## Setting the transverse speed of sound of ZnPt (P4/mmm) by adjusting the pressure

At what pressure does ZnPt (P4/mmm) reach a transverse speed of sound of 2.264 km/s, to within 0.006 km/s? Calculations with PBEsol in VASP answer this. The runs are restricted to 0, 2.5, 5 and 7.5 GPa. No other settings can be used.

A first calculation at 0 GPa yields 2.190 km/s. With the first run at the end of the available range and its result too low, the search can only move one way. Next is 2.5 GPa, which gives 2.230 km/s. A straight line through the last two runs reaches the target at about 4.6 GPa. The nearest available setting is 5 GPa, which gives 2.267 km/s. The result lies within the tolerance, which ends the search after three runs.